Which of the crystals that contain tin has the wanted band gap?

Our aim was to find a candidate among 11 crystals that contain tin with a band gap within 0.1 eV of 1.6 eV. The calculations were done one crystal at a time in VASP with PBE. All crystal structures come from an earlier relaxation with PBEsol.

We already have the mean atomic mass for all candidates. It is given in the following table.

| candidate | structure | mean atomic mass (u) |
|---|---|---|
| SnPb3 | P6_3/mmc | 185.08 |
| In2SnO5 | Pnma | 53.54 |
| Ti2ZnSn | Pmmm | 69.96 |
| K2SnO3 | Pnma | 40.82 |
| SiGe4SnN8 | R3m | 39.24 |
| HfTaSnC | P3m1 | 122.54 |
| Ge2Sn4Se3S3 | P2/m | 79.43 |
| SnPbTeS | R3m | 121.39 |
| AgAuPd2Sn2 | P-3m1 | 125.85 |
| Ge3SnTe4 | Cm | 105.88 |
| MgCd3SiSnO8 | R3m | 45.45 |

Earlier results for crystals that contain tin show that those with a higher mean atomic mass mostly have a smaller band gap. We used this to guide which candidate to try. The first candidate is In2SnO5, and its band gap comes out as 1.1 eV. This is lower than we want, so we went to SiGe4SnN8, whose mean atomic mass of 39.24 u is lower. We get 1.6 eV. So this is the crystal we were looking for.